At what biaxial strain in the (001) plane does Pd2SiGe (P2_1/m) have a density of 8.27 g/cm³, within 0.01 g/cm³? This is determined by calculation, using PET-OMat-S in UPET. Runs are limited to -1.2, 0, +1.2 and +2.4 %, and no intermediate settings are available.

At +1.2 % the result is 8.12 g/cm³.

It is known that stretching a crystal usually lowers its density. As the present value is too low, the next run uses −1.2 %, which returns 8.27 g/cm³. The value falls within tolerance, which concludes the search after two runs.